This section determines, by GLLB-SC calculations in GPAW 26.7.0, the strain along [111] under uniaxial stress that brings the minimum direct gap of BAs (zinc blende) to 3.364 eV with a tolerance of 0.040 eV. The geometries used here are not relaxed with the same method as the properties. They come from an earlier relaxation with PBEsol. The set of permitted settings is limited to 0, +1.2, +2.4 and +3.6 %, and any run must use one of these.

The search begins at 0 %, where the value is 3.862 eV.

Next is +2.4 %, which gives 3.387 eV. It was chosen because the first run, at an extreme of the range, gave a value above the target, so only one side of the range was left to search.

The result is within tolerance, which concludes the search.